Finding the biaxial strain in the (001) plane that gives Ba2MgWO6 (Fm-3m) a target in-plane stress

For Ba2MgWO6 (Fm-3m) we ask which biaxial strain in the (001) plane gives an in-plane stress of 2.03 GPa within 0.40 GPa. The answer comes from a series of PBEsol calculations carried out in GPAW. Only -1.6, -0.8, +0.8 and +1.6 % can be chosen as settings for a run.

We start at -0.8 % and obtain -1.99 GPa. At this point the value is too low. Recall that more stretching needs more tensile stress. Following this, we move to +0.8 %, which gives 1.81 GPa. This is close enough to 2.03 GPa, so the search is complete after two runs.